I looked for the pressure at which the lattice parameter a of LiGa2Ir (Heusler) comes to 5.9089 Å, within 0.0070 Å, using PBEsol in VASP. Settings other than 0, 3, 6, 9 and 12 GPa cannot be run.

I started at 0 GPa, which gives 6.0160 Å. The value so far is too high. Since pressure usually shortens the lattice parameters, the next run was 3 GPa, which gave 5.9760 Å. A straight line through the last two runs reaches the target at about 8.0 GPa. The nearest available setting is 9 GPa, which gives 5.9044 Å. The result is within the tolerance. The search is finished after three runs.